Which of 14 crystals that contain chromium has a volume per atom of 18.0 Å³, within 0.4 Å³? We calculated the volume per atom with PBE in VASP, one candidate at a time.

The table lists the mean atomic mass of each candidate, which was already known.

| candidate | structure | mean atomic mass (u) |
|---|---|---|
| BaSrCrBiO6 | F-43m | 58.19 |
| Sr2Cr3Ge2 | Pmma | 68.07 |
| YCrCo4 | Immm | 62.77 |
| CrAs | NiAs type | 63.46 |
| Cr2MoSn6 | C222 | 101.36 |
| VCr3Si4 | R3 | 39.91 |
| CrAgAu4 | Cmc2_1 | 157.96 |
| RbCaCr4As4 | P4/mmm | 63.32 |
| CrMo2B2 | P4/mbm | 53.10 |
| Tm2CrB2 | Pnma | 82.30 |
| Zr9Cr3ReC | P6_3/mmc | 83.94 |
| ZnCr2Se4 | spinel | 69.32 |
| LaCr12C6 | R-3m | 43.94 |
| ScCrAu2O4 | P-3m1 | 69.36 |

For crystals that contain chromium, earlier results show that the volume per atom is mostly larger where the mean atomic mass is higher. The search made use of this.

The first candidate is YCrCo4. Its volume per atom is 13.9 Å³. The result falls short of the target. Zr9Cr3ReC, with its higher mean atomic mass of 83.94 u, gives 18.3 Å³. It is therefore the crystal we were looking for. The search took two runs.